We want the strain along [001] under uniaxial stress at which ZrHfO4 (P-4m2) has a volume per atom of 11.478 Å³, with a tolerance of 0.010 Å³. Each run is a PBE calculation in VASP. Only the following settings can be used in a run: 0, +1, +2 and +3 %.

Run 1 is at 0 % and gives 11.384 Å³. The next run uses +1 % and gives 11.477 Å³. This choice follows from two facts: the value so far is too low, and stretching a crystal usually gives it more volume. The result meets the target of 11.478 Å³ within the tolerance. The search stops here.